We screen 11 chlorine-doped crystals for a change in volume per atom of 5.553 %, within 0.200 %, calculating one candidate after another with PBEsol in the unnamed code. Earlier calculations give the distance to the site's neighbours of each candidate, listed below.

| candidate | crystal structure | defect | mean distance to neighbours (Å) |
|---|---|---|---|
| Al2O3 | R-3c | Cl-doped, cell of 40 atoms | 2.228 |
| Sn4Pb2Se3S3 | Pm | Cl-doped, cell of 24 atoms | 3.051 |
| ZnO | wurtzite | Cl-doped, cell of 36 atoms | 2.389 |
| ZnCu2GeS4 | Pmn2_1 | Cl-doped, cell of 32 atoms | 2.492 |
| Hg4TeS3 | P-43m | Cl-doped, cell of 32 atoms | 2.837 |
| ZrTiPb2O6 | Pmm2 | Cl-doped, cell of 40 atoms | 2.464 |
| Mg2SiO4 | P-3m1 | Cl-doped, cell of 42 atoms | 2.345 |
| HfGeO4 | I4_1/a | Cl-doped, cell of 24 atoms | 2.344 |
| Th2SbIO2 | P4mm | Cl-doped, cell of 24 atoms | 3.344 |
| GaN | zinc blende | Cl-doped, cell of 32 atoms | 2.460 |
| CdCu2SiS4 | Pmn2_1 | Cl-doped, cell of 32 atoms | 2.852 |

For chlorine-doped crystals, earlier results show that a larger distance to the site's neighbours mostly goes with a smaller change in volume per atom, and the choice of candidates follows this.

The first candidate is Cl-doped ZrTiPb2O6, with a change in volume per atom of 2.714 %. Too low, so we move to a smaller distance to the site's neighbours: Cl-doped Al2O3, with 2.228 Å, gives 5.606 %. This is within tolerance of the target, 5.553 %, so this crystal is the one sought. The search took two runs.